# Which thickness of a film with (100) faces gives BaCdAsF (P4/nmm) the wanted mean nearest-neighbour distance

PET-MAD-S 1.6 calculations in UPET 0.3.1 are used to find the thickness of a film with (100) faces that gives BaCdAsF (P4/nmm) a mean nearest-neighbour distance of 2.631 Å. A result within 0.002 Å counts as a match. Runs are available only at 6.6, 8.8, 10.9 and 13.1 Å.

The search starts at 13.1 Å. The result there is 2.643 Å. The search began at the end of the range. That first value was too high. So the remaining settings all lie on one side. Next comes 10.9 Å, which gives 2.632 Å. This lies close enough to the target of 2.631 Å. The search stops after two runs.